I looked for a crystal among 10 crystals of space group I4mm that contain oxygen with a mean nearest-neighbour distance of 2.011 Å, within 0.010 Å, calculating the mean nearest-neighbour distance for one candidate at a time with rev-vdW-DF2 in VASP.

For all candidates, the mean atomic mass is known beforehand. The values are listed below.

```
candidate,mean atomic mass (u)
TiMnPbO4,53.43
ZnCd2SnO4,59.11
TiCuPbO4,54.66
MgGe3O4,38.27
CdCu2SnO4,52.78
SnPb3O4,100.54
CuPb3O4,93.64
La4SnPb3O4,113.33
GeSnO2,55.83
MgCu3O4,34.87
```

To choose among the candidates, I relied on earlier results for crystals of space group I4mm that contain oxygen: in these, the mean nearest-neighbour distance is mostly larger where the mean atomic mass is higher.

For the first candidate, GeSnO2, the calculation gives 2.123 Å. To bring the result down, I turned to MgGe3O4, which has a lower mean atomic mass of 38.27 u. Its result is 2.018 Å. That is within the tolerance of the target, and I stopped the search at this crystal.